The task is to find, among 9 crystals of space group P-43m that contain bromine, one with a bulk modulus of 23 GPa to within 2 GPa. Candidates are calculated one by one with PBEsol in VASP 6.6.1.

The formation energy of each candidate is known from earlier calculations and is listed below.

| candidate | formation energy (eV/atom) |
|---|---|
| Au4BrN | 0.567 |
| CuAg3Br4 | -0.365 |
| Cu4Br3Cl | -0.355 |
| Na3LiBr4 | -1.594 |
| Cu4IBr3 | -0.320 |
| Cu4BrCl3 | -0.394 |
| Cu3AgBr4 | -0.339 |
| Ba4GeBr4 | -1.545 |
| Cu4I3Br | -0.294 |

Earlier results for crystals of space group P-43m that contain bromine show that those with a higher formation energy mostly have a higher bulk modulus. This guides the choice of candidate. For CuAg3Br4, the first candidate, the bulk modulus comes out at 41 GPa. The result exceeds the target. The next candidate is therefore Ba4GeBr4, whose formation energy is lower at -1.545 eV/atom, and it yields 22 GPa. The result falls within the tolerance of the target, so this is the crystal being sought.